Finding the biaxial strain in the (001) plane that gives TiSi3C4 (P-4m2) a chosen strain normal to the plane

For TiSi3C4 (P-4m2), the biaxial strain in the (001) plane is to be found at which the strain normal to the plane comes to -1.0 % ± 0.2 %. Each setting is calculated with GFN1-xTB in tblite 0.8.0. Within this protocol, a run can be made at each of -2, -1, +1 and +2 %, and at no setting outside this list.

We begin at -1 %, which yields 1.0 %.

So far the result is too high. It is known that a crystal that is stretched in a plane usually gets thinner across it. The search therefore continues with +2 %, and the calculation returns -2.0 %.

From the last two results a linear estimate of +1.0 % follows. The nearest available setting to this is +1 %, which gives -1.0 %.

The result lies close enough to the target of -1.0 %, and the search stops after three runs.